This search seeks the biaxial strain in the (0001) plane for which the volume per atom of NbSiC2 (P3m1) equals 12.03 Å³ within 0.03 Å³. All runs are PET-OMAD-S calculations in UPET. Only the settings -2, -1, 0, +1 and +2 % are available for calculation.

At 0 %, the first run yields 12.18 Å³. The last result was too high. The relevant physical fact is that stretching a crystal usually gives it more volume. Accordingly, −2 % was chosen next. This run gave 11.86 Å³. The last two runs, joined by a straight line, point to about −0.9 %. The closest available setting, −1 %, gives 12.01 Å³. This result matches the target of 12.03 Å³ within the tolerance. The search ends here, after three runs.

Every run described above appears in the table below, listed in the order it was made.

| strain (%) | volume per atom (Å³) |
|---|---|
| 0 | 12.18 |
| −2 | 11.86 |
| −1 | 12.01 |